To locate the biaxial strain in the (100) plane giving a mean nearest-neighbour distance of 2.5472 Å (within 0.0020 Å) for Zr2Ti2Si3Ge (Pm), a series of PBE calculations was run in VASP 6.6.1. The grid of settings comprised -1.2, 0, +1.2 and +2.4 % only.

At 0 %, the initial calculation yielded 2.5596 Å.
Because stretching a crystal usually moves its atoms apart, and the result up to that point was too high, -1.2 % was chosen next. It gave 2.5469 Å.
This lay close enough to the target of 2.5472 Å, and the search stopped after two runs.
Between the runs, interpolation gave about -1.17 % as the setting for exactly 2.5472 Å.